Searching among films that contain cobalt for a crystal with a given density of states near the Fermi level

Problem: which of 13 films that contain cobalt has a density of states near the Fermi level of 0.902 states/eV per atom, within 0.020 states/eV per atom? I calculate the density of states near the Fermi level with r2SCAN in the unnamed code, one candidate at a time. Here is the mean nearest-neighbour distance of each candidate as known from earlier calculations.

```json
[
  {"candidate": "Co3Ni2Pt(001)", "crystal structure": "I4_1/amd", "film": "15.8 Å", "mean nearest-neighbour distance (Å)": 2.48},
  {"candidate": "LaCo2Ge2(100)", "crystal structure": "I4/mmm", "film": "8.0 Å", "mean nearest-neighbour distance (Å)": 2.43},
  {"candidate": "ZrHfCo4Si4(010)", "crystal structure": "C2/m", "film": "5.5 Å", "mean nearest-neighbour distance (Å)": 2.31},
  {"candidate": "Al2CoRu(110)", "crystal structure": "Heusler", "film": "6.2 Å", "mean nearest-neighbour distance (Å)": 2.49},
  {"candidate": "Ta10CoPtMo8(110)", "crystal structure": "–", "film": "9 Å, Pt at the surface", "mean nearest-neighbour distance (Å)": 2.68},
  {"candidate": "Sr2CoCu2S2O2(100)", "crystal structure": "I4/mmm", "film": "7.6 Å", "mean nearest-neighbour distance (Å)": 2.21},
  {"candidate": "CoNiSi2(001)", "crystal structure": "P2_1", "film": "4.5 Å", "mean nearest-neighbour distance (Å)": 2.26},
  {"candidate": "CoNi2IrSi4(010)", "crystal structure": "–", "film": "12 Å, Ir at the surface", "mean nearest-neighbour distance (Å)": 2.27},
  {"candidate": "AlCoAg(110)", "crystal structure": "I4mm", "film": "10.2 Å", "mean nearest-neighbour distance (Å)": 2.46},
  {"candidate": "Ta8Co(110)", "crystal structure": "I4/mmm", "film": "13.5 Å", "mean nearest-neighbour distance (Å)": 2.73},
  {"candidate": "Hf3CoPd2Ge3(010)", "crystal structure": "Amm2", "film": "5.9 Å", "mean nearest-neighbour distance (Å)": 2.59},
  {"candidate": "CoMo2S4(110)", "crystal structure": "C2/m", "film": "9.2 Å", "mean nearest-neighbour distance (Å)": 2.29},
  {"candidate": "HfCo2Si2(100)", "crystal structure": "I4/mmm", "film": "3.7 Å", "mean nearest-neighbour distance (Å)": 2.30}
]
```

Earlier results for films that contain cobalt show that those with a larger mean nearest-neighbour distance mostly have a higher density of states near the Fermi level. I use this to choose the next candidate. For CoNiSi2(001), my first candidate, I obtain 0.506 states/eV per atom. Since that falls short, I pick Hf3CoPd2Ge3(010), with the larger mean nearest-neighbour distance of 2.59 Å. Its result is 0.681 states/eV per atom. The value is too low, so the next candidate is Ta8Co(110), with a larger mean nearest-neighbour distance of 2.73 Å. It yields 0.901 states/eV per atom. This crystal is the answer, and I need no further candidates.